A target formation energy among crystals that contain aluminium

The target is a formation energy of −3.09 eV/atom, with a tolerance of 0.10 eV/atom. We compute candidates from 12 crystals that contain aluminium one after the other, using MACE-MPA-0 in MACE. We take the mean nearest-neighbour distance of each candidate from earlier calculations and collect it in the table below.

```
candidate            mean nearest-neighbour distance (Å)
Al6Sb3As2P (P31m)                                   2.49
YAlO3 (R-3)                                         1.99
Ti2Al3C4 (P6_3/mmc)                                 2.04
Al2Ni5Cu (I4/mmm)                                   2.51
Sc4AlN5 (C2/m)                                      2.19
Ti4Al2CO (P-3m1)                                    2.28
Be2Al3GaO8 (Pm)                                     1.72
Sr2TaAlO6 (P4/mmm)                                  2.11
Al3Cu2Ir (Fmm2)                                     2.44
Ti2AlRu (P4/mmm)                                    2.70
Y3AlN4 (R-3m)                                       2.34
YTaNbAlO8 (P2)                                      1.95
```

The choice follows a trend seen in earlier results for crystals that contain aluminium. Those with a larger mean nearest-neighbour distance mostly also have a higher formation energy. We begin with Sc4AlN5 and find −1.75 eV/atom. This is too high, so we take a crystal with a smaller mean nearest-neighbour distance next: YTaNbAlO8, whose mean nearest-neighbour distance is 1.95 Å. It gives −3.11 eV/atom. The value meets the target of −3.09 eV/atom within the tolerance, so this crystal is the one we want.